Ba2SnPbO6 (Fm-3m): the biaxial strain in the (001) plane required for a given volume per atom

The biaxial strain in the (001) plane at which the volume per atom of Ba2SnPbO6 (Fm-3m) reaches 15.702 Å³, within 0.040 Å³, was determined by calculations with PBE in VASP 6.6.1. No runs can be made at settings other than -2, -1, 0, +1 and +2 %.

The search was started at 0 %, where 15.499 Å³ was obtained. Because the result so far was too low and stretching a crystal usually gives it more volume, +1 % was chosen next. It gave 15.726 Å³. This lies within the tolerance, and the search was stopped after two runs.